## Search over biaxial strain in the (001) plane for a specified volume per atom of MgO (rock salt)

The aim is to find the biaxial strain in the (001) plane that brings the volume per atom of MgO (rock salt) to 9.847 Å³, within a tolerance of 0.020 Å³. The calculations are carried out with PBE in Quantum ESPRESSO 7.5. Calculations could be carried out only at the following settings: -1.6, -0.8, 0, +0.8 and +1.6 %.

The first run, at 0 %, gave 9.636 Å³. The present result is too low, and because stretching a crystal usually gives it more volume, the appropriate side of the range is clear. The next run, at +0.8 %, returned 9.739 Å³. A straight line through the last two runs reaches the target at about +1.64 %. The nearest available setting, +1.6 %, gave 9.844 Å³. This result falls within the accepted tolerance around the target of 9.847 Å³. No further setting was tested.